**Screening of crystals that contain platinum for a given formation energy**

We sought the crystal among 10 crystals that contain platinum whose formation energy is -0.43 eV/atom, within 0.08 eV/atom. The formation energy was calculated for one candidate at a time with PBE+U in VASP 6.6.1. The table below lists the volume per atom of each candidate, taken from earlier calculations.

| candidate | volume per atom (Å³) |
|---|---|
| RbCrPtF7 (Cmcm) | 15.67 |
| Li3EuNi5Pt3 (R3m) | 15.35 |
| Sm2NiPtO6 (P2_1/c) | 12.18 |
| Fe2Pd3PtO8 (P-1) | 11.59 |
| Eu3Pt4Ge16 (I4/mmm) | 21.28 |
| Gd4MgPt (F-43m) | 28.91 |
| EuAl4Ga2Pt6 (Immm) | 16.91 |
| EuPtSn (Pnma) | 24.40 |
| MnPtPbO4 (Pbam) | 14.36 |
| Nd2NiPtO6 (P2_1/c) | 12.45 |

Earlier results for crystals that contain platinum show that those with a larger volume per atom mostly have a higher formation energy. This trend guides the choice of candidates.

We started with MnPtPbO4, which gave -1.39 eV/atom. With the result below the target, we turned to Eu3Pt4Ge16, whose volume per atom of 21.28 Å³ is larger. It yielded -0.39 eV/atom. It is therefore the crystal that was looked for. The search required two runs.